# The thickness of a film with (100) faces at which Si2GeC (P-4m2) reaches a target work function

We ask at which thickness of a film with (100) faces the work function of Si2GeC (P-4m2) reaches 4.378 eV, within 0.004 eV. We answer this with PBEsol calculations in VASP. Calculations are available only at 5.2, 8.7, 12.2 and 15.6 Å.

The first run, at 8.7 Å, gives 4.467 eV. The result lies above the target. A second run at 12.2 Å is needed to find the direction. It yields 4.379 eV. The target, 4.378 eV, is thus met within the tolerance. In total the search took two runs.